At which pressure does the minimum optical phonon frequency of Ga2Au (antifluorite) reach 160.90 cm⁻¹, within 3.00 cm⁻¹? Calculations with r2SCAN in the unnamed plane-wave code answer this. Only the values 0, 2.5, 5 and 10 GPa can be sampled in the calculations.

The search begins at 0 GPa, which gives 137.55 cm⁻¹. Run one used the outermost setting, and the value came out too low. The remaining settings are all on one side. The search moved to 5 GPa. This run gave 154.03 cm⁻¹. The last step went the right way but not far enough. The next run is at 10 GPa, further on, and gives 167.44 cm⁻¹. We found no setting that fits. 5 GPa and 10 GPa are neighbouring settings, and their results bracket the target of 160.90 cm⁻¹. Both fall outside the tolerance. 10 GPa gives the closest value, 167.44 cm⁻¹. A straight line between the two results meets the target at about 7.6 GPa.

Below is the full list of runs, in the order in which they were made.

| pressure (GPa) | min. optical phonon at Γ (cm⁻¹) |
|---|---|
| 0 | 137.55 |
| 5 | 154.03 |
| 10 | 167.44 |